Searching among crystals that contain selenium for a target effective electron mass

For a set of 11 crystals that contain selenium, the task is to find one with an effective electron mass of 0.37 mₑ, within 0.01 mₑ. Candidates are calculated one by one with PBEsol in VASP.

Earlier calculations provide the minimum direct gap of each candidate, as listed below.

```
candidate            minimum direct gap (eV)
Mg2Cd4Se3S3 (P3m1)                     1.077
Mg5SeS4 (Cm)                           2.898
K2Ag2TeSe (P4mm)                       0.505
BePbSeS (P3m1)                         0.671
MgAl2Se2S2 (I4_1md)                    1.726
Zn3CdHgSe5 (Imm2)                      0.424
BeCd2SeS2 (Imm2)                       1.538
Cd3Pb3SeS5 (P3m1)                      0.943
ZnCdSe2 (Cm)                           0.766
Zn3HgSeS3 (Pm)                         0.608
Cd5Te4Se (Imm2)                        0.493
```

For crystals that contain selenium, earlier results show that a larger minimum direct gap mostly goes with a larger effective electron mass, and the choice of candidates followed this trend.

Starting with BeCd2SeS2, the calculated effective electron mass is 0.16 mₑ. The value lies below the target. The next candidate, MgAl2Se2S2, has a larger minimum direct gap of 1.726 eV and gives 0.37 mₑ. This crystal meets the target within the tolerance, which ended the search after two runs.